Which of 10 crystals that contain copper has a band gap of 1.60 eV, to within 0.10 eV? To answer this, the band gap is calculated candidate by candidate with B3PW91, using VASP. All calculations start from crystal structures that had been relaxed beforehand with r2SCAN. The following table lists the mean atomic mass of each candidate, which is already known.

| candidate | mean atomic mass (u) |
|---|---|
| Cu2ZnSnS4 (I-4) | 54.9 |
| Y2CuAgO4 (P-6m2) | 51.7 |
| Al2CuAgO4 (P-6m2) | 36.2 |
| Cu2ZnSnSe4 (I-42m) | 78.4 |
| Cu2ZnSnSe4 (I-4) | 78.4 |
| CdCu2SnTe4 (I-42m) | 108.6 |
| Cu2ZnSnS4 (I-42m) | 54.9 |
| Sc2CuAgO4 (P-6m2) | 40.7 |
| Ga2CuAgO4 (P-6m2) | 46.9 |
| In2CuAsTe2 (I-4m2) | 103.9 |

In earlier results for crystals that contain copper, those with a higher mean atomic mass have mostly shown a smaller band gap, and the selection of candidates relies on this.

We begin with Cu2ZnSnSe4 (I-42m), and the calculation gives 0.88 eV. Because the last result is too low, we move to Cu2ZnSnS4 (I-4), whose mean atomic mass of 54.9 u is lower. The calculation yields 1.64 eV. This lies within the tolerance around the target of 1.60 eV, so this crystal is the one sought, found after two runs.